SnO (single layer): the biaxial strain in its plane that gives a chosen electron affinity

The electron affinity of SnO (single layer) is to be brought to 3.108 eV, within 0.007 eV, by choosing the biaxial strain in its plane. The calculations use GPAW with PBEsol. Calculations can be done at -1.6, -0.8, 0, +0.8 and +1.6 % and at no other setting.

Starting at −0.8 %, the result is 3.068 eV. The value is too low. Since a single run does not show the direction, a second one follows at +0.8 % and gives 2.977 eV.

By a linear estimate from the last two runs, the target lies at about −1.50 %. The next run is at −1.6 %, the nearest available setting, and gives 3.110 eV. This is within the tolerance, and the search ends.